## Finding the strain along [111] under uniaxial stress that gives RuW7 (Im-3m) the wanted density

I am looking for the strain along [111] under uniaxial stress at which the density of RuW7 (Im-3m) comes to 18.093 g/cm³ (within 0.007 g/cm³), using CHGNet 0.3.0 in the chgnet package. For this question I am limited to the settings -1.6, -0.8, 0, +0.8 and +1.6 %, and I cannot place runs between them.

I started at 0 %, which gives 18.024 g/cm³. The value so far was too low. Since stretching a crystal usually lowers its density, I moved to -0.8 %, on the side this points to, and obtained 18.060 g/cm³. Drawing a straight line through the last two results, I estimate the target at roughly -1.53 %. I ran the closest available setting, -1.6 %, and got 18.093 g/cm³. With that, the target of 18.093 g/cm³ is met within the tolerance, after three runs in total.